The question is which of 11 crystals that contain phosphorus has a band gap of 8.3 eV, within 0.1 eV. I calculated the band gap for one candidate at a time, with SCAN in GPAW 26.7.0. Before these calculations, the structures were relaxed with PBEsol. Each candidate's mean atomic mass is already available. I list them below.

```
candidate  structure  mean atomic mass (u)
AlBP2           P3m1                  24.9
Al5InP6           Cm                  36.3
In3SbAsP        P3m1                  95.4
Al3As2P           Cc                  43.6
Al3BP4         P-43m                  27.0
GaIn2P3        P-3m1                  65.4
NaPF6            R-3                  21.0
CaCd2P2        P-3m1                  65.4
Ga3AsP2         Imm2                  57.7
AlBP2          P-4m2                  24.9
TaP          WC type                 106.0
```

The choice was guided by earlier results for crystals that contain phosphorus. In those, a higher mean atomic mass mostly came with a smaller band gap.

The search began with In3SbAsP. That gives 0.0 eV. The result is below the target. I moved to a crystal with a lower mean atomic mass, NaPF6 with 21.0 u. It comes out at 8.3 eV. That matches the target of 8.3 eV. The search ends with this crystal, after two runs.